Screening of crystals that contain niobium for a chosen value of the minimum direct gap

Among 13 crystals that contain niobium, I look for a minimum direct gap of 4.300 eV within 0.100 eV. Each candidate is calculated in turn with HSE06 in VASP 6.6.1. All structures were relaxed with PBE prior to the calculations reported here. The mean atomic mass is already known for every candidate and is listed below.

| candidate | mean atomic mass (u) |
|---|---|
| KNbCu2Se4 (Ama2) | 72 |
| K2TaNbO6 (Fm-3m) | 45 |
| Ca2ScNbO6 (P4/mmm) | 31 |
| MgNb2SnO8 (Amm2) | 38 |
| NbN (I4_1md) | 53 |
| Li3NbTe4O12 (P1) | 41 |
| LaNbSi2O8 (I-4m2) | 35 |
| YNbSi2O8 (I-4m2) | 30 |
| Na2TaNbO6 (R3) | 42 |
| TaNbN2 (Imm2) | 75 |
| NaNbO3 (cubic perovskite) | 33 |
| YNbO4 (Cmmm) | 41 |
| ScNbSi2O8 (I-4m2) | 27 |

Among crystals that contain niobium, a higher mean atomic mass has mostly gone with a smaller minimum direct gap in earlier results, and I rely on this to choose among the candidates.

1. I start with KNbCu2Se4, whose minimum direct gap comes out as 2.341 eV.
2. The result falls short of the target. I therefore choose K2TaNbO6, whose mean atomic mass is lower at 45 u, and obtain 3.075 eV.
3. With the result below the target, I move to YNbSi2O8, whose mean atomic mass of 30 u is lower. The calculation gives 4.250 eV.

YNbSi2O8 reaches the target with 4.250 eV, after three runs in total.